**Search for a specified mean nearest-neighbour distance in crystals that contain calcium**

This section identifies which of 10 crystals that contain calcium reaches a mean nearest-neighbour distance of 2.781 Å to within 0.030 Å. Each candidate is calculated in turn with SevenNet-l3i5 in SevenNet 0.13.0. The mean atomic mass of each candidate is already known and is listed below.

```
candidate         structure  mean atomic mass (u)
CaTi2PbO6              Pmm2                  43.9
CaCuH3     cubic perovskite                  21.3
CaTaNb2O6              Amm2                  50.3
CaCO3                  Pnma                  20.0
CaLi2ZrS4                Pc                  34.2
CaCuTeO                Pmmm                  61.8
BaCaRuBO6             F-43m                  38.5
CaSi2O5                C2/c                  22.0
CaPt5                P6/mmm                 169.2
Ca6SiSnO2            P4/mmm                  41.9
```

For crystals that contain calcium, earlier results indicate that the mean nearest-neighbour distance is mostly larger where the mean atomic mass is higher. This trend guides the search.

The calculation begins with BaCaRuBO6 and yields 1.983 Å. Being below the target, the result calls for a higher mean atomic mass. The next candidate, CaCuTeO at 61.8 u, gives 2.363 Å. This is below the target, so a crystal with a higher mean atomic mass is next: CaPt5, with 169.2 u. It gives 2.771 Å. This matches the target of 2.781 Å, so the search ends with this crystal.